Among 13 crystals of two elements, a crystal with a minimum direct gap of 0.853 eV is sought, within a tolerance of 0.060 eV. Each candidate is calculated in turn, with PBE+D3(BJ) in GPAW.

The candidates and their formation energy, as obtained in earlier calculations, are as follows.

```
candidate  structure  formation energy (eV/atom)
P2S3            Pnma                       -0.15
BaCl2          P-62m                       -2.75
ZrS2          P2_1/c                       -1.69
FeSe2           Pnnm                       -0.45
SnCl4           C2/c                       -1.05
HfS2       CdI2 type                       -1.70
As2S3            P-1                       -0.19
ZnO        rock salt                       -1.33
As2Te3          C2/m                       -0.01
RuS2            Pa-3                       -0.78
HfSe2      CdI2 type                       -1.34
PtO2       CdI2 type                       -0.43
NiO2           P-3m1                       -0.67
```

The choice is guided by a trend seen in earlier results for crystals of two elements: where the formation energy is higher, the minimum direct gap is mostly smaller. First, PtO2 was calculated, giving 1.921 eV. The value lies above the target. The next calculation was for P2S3, which has a higher formation energy (-0.15 eV/atom), and the result was 0.824 eV. This identifies the crystal in question, and no further candidates were examined.